### A search among crystals that contain titanium for a wanted density

We seek, among 16 crystals that contain titanium, a crystal with a density of 8.6 g/cm³. A deviation of 0.2 g/cm³ is accepted. Each candidate is calculated separately with PBE, using VASP 6.6.1.

Below, the candidates appear with their known mean atomic mass.

```
candidate        structure  mean atomic mass (u)
Ti2NbPt            Heusler                  95.9
Ti3Sn3S2O2              C2                  59.6
Li2TiWO6                R3                  34.2
ZrTiSn2O6              R3m                  47.3
TiTaCo6              P-6m2                  72.8
ZrTiGe2               Pmma                  71.1
Ti5CN4                R-3m                  30.7
BaSr2HfTi2O9         P-3m1                  48.7
MgTiPd2             P4/mmm                  71.3
TiNiSn        half-Heusler                  75.1
TiAl2Co4W           P4/mmm                  65.2
LiTiO2            I4_1/amd                  21.7
TiCo4Mo5Si6           Amm2                  58.2
Ba2TiPbO6            Fm-3m                  62.6
TiPbAsN               P3m1                  86.0
TiNiSi2             Pmn2_1                  40.7
```

Earlier results for crystals that contain titanium show a pattern. Those with a higher mean atomic mass mostly have a higher density. This guides the choice of candidates.

The starting candidate is TiCo4Mo5Si6. The value obtained is 7.3 g/cm³. The value is too low. A higher mean atomic mass is called for, so TiTaCo6 comes next (72.8 u). The result is 10.3 g/cm³. A straight line through the two latest results suggests a mean atomic mass of about 64.5 u. Since TiAl2Co4W lies nearest, at 65.2 u, it is calculated next. The value is 8.5 g/cm³. The search is complete after three runs. This is the crystal sought.